Using VASP 6.6.1 with PBE, we change the biaxial strain in the (010) plane for Pb2TeSe (Pm) until its minimum direct gap lies within 0.020 eV of 0.555 eV. Calculations are limited to the settings -3, -1.5, 0, +1.5 and +3 %.

We start at -1.5 % and obtain 0.494 eV. That is too low, and one run does not show which way to go, so a second run follows at 0 %: 0.592 eV. The target 0.555 eV is bracketed by the neighbouring settings -1.5 % and 0 %, but neither result is close enough, so the search stops without a hit. 0 % is closest at 0.592 eV. Interpolating linearly yields about -0.6 %.